Looking among 12 rhenium-doped crystals for a maximum gap near the Fermi level of 1.884 eV within 0.080 eV. Maximum gap near the Fermi level is calculated for one candidate at a time, with r2SCAN+rVV10 in the unnamed plane-wave code. Change in volume per atom for each candidate, from earlier calculations:

```
candidate  crystal structure                      defect  change in volume (%)
InP                 wurtzite  Re-doped, cell of 36 atoms                -1.424
SiC                   P6_3mc  Re-doped, cell of 32 atoms                 2.161
InGaZnO4                 R3m  Re-doped, cell of 28 atoms                 2.740
LaNbO4                I4_1/a  Re-doped, cell of 48 atoms                -0.049
InSe                   P-6m2  Re-doped, cell of 32 atoms                -3.565
GaN                 wurtzite  Re-doped, cell of 36 atoms                 1.201
SnS2               CdI2 type  Re-doped, cell of 27 atoms                -1.213
ZnTe             zinc blende  Re-doped, cell of 32 atoms                -0.193
HfS2               CdI2 type  Re-doped, cell of 27 atoms                -1.589
HfSe2              CdI2 type  Re-doped, cell of 54 atoms                -0.722
WMoSeS3                 P3m1  Re-doped, cell of 24 atoms                 0.038
WMo3Se3S5                 Cm  Re-doped, cell of 24 atoms                -0.348
```

The choice is guided by earlier results for rhenium-doped crystals: where the change in volume per atom is larger, the maximum gap near the Fermi level is mostly larger. Run 1 is Re-doped InP, with maximum gap near the Fermi level at 0.446 eV. The value lies below the target, and a candidate with a larger change in volume per atom is taken: Re-doped SiC (2.161 %), which gives 1.069 eV. The result is too low, so Re-doped InGaZnO4 follows, its change in volume per atom larger at 2.740 %. Result 1.925 eV. This is the crystal sought, found after three runs.